Here we search among crystals. There are 12 crystals that contain aluminium to choose from. We want a longitudinal speed of sound of 7.11 km/s (within 0.20 km/s). Each calculation uses the unnamed code with r2SCAN+D3(BJ)-ATM and covers one candidate. The table below lists the mean nearest-neighbour distance for each candidate. These values come from earlier calculations.

| candidate | structure | mean nearest-neighbour distance (Å) |
|---|---|---|
| ScAlO3 | R3c | 1.9064 |
| La2YAl3O9 | P-3m1 | 2.0219 |
| Ba2TaAlO6 | P4/mmm | 2.1288 |
| MgZnAl4O8 | F-43m | 1.9143 |
| GaAlAs2 | P-4m2 | 2.4467 |
| Ba2NbAlO6 | P4/mmm | 2.1308 |
| Al2SbAs | P3m1 | 2.5162 |
| Al2O3 | R-3c | 1.8523 |
| Al3Sb2As | P3m1 | 2.5636 |
| Al3AsP2 | Imm2 | 2.3765 |
| AlGaAsP | I2_12_12_1 | 2.3837 |
| AlInO3 | R3c | 1.9257 |

Here a rule from crystals that contain aluminium helps. As the mean nearest-neighbour distance goes up, the longitudinal speed of sound mostly goes down in these crystals. We choose accordingly.

The first candidate is Al2O3. Its longitudinal speed of sound comes out at 10.98 km/s.

Above the target, so the next candidate should have a larger mean nearest-neighbour distance. GaAlAs2, at 2.4467 Å, gives 5.53 km/s.

Since the value is too low, a crystal with a smaller mean nearest-neighbour distance is chosen next. This is Ba2NbAlO6, with 2.1308 Å, and it gives 7.16 km/s.

We have found the crystal we were looking for. The search is over.